# Mg3H4Se5 (P-3m1): reaching a target band gap by varying the pressure

For Mg3H4Se5 (P-3m1), the pressure is changed until the band gap comes to 2.116 eV, within 0.020 eV. Method: PBE+D3(BJ). Program: GPAW. Runs are available only at 0, 2, 4 and 6 GPa.

First run: 0 GPa, giving 2.465 eV. The first run sat at an extreme setting and came out too high. That leaves settings on one side only. 2 GPa is next. It gives 2.347 eV.

A straight line through the two latest runs meets the target at about 5.9 GPa. At 6 GPa, the nearest setting, the run gives 2.127 eV. That is close enough to 2.116 eV. Search done after three runs.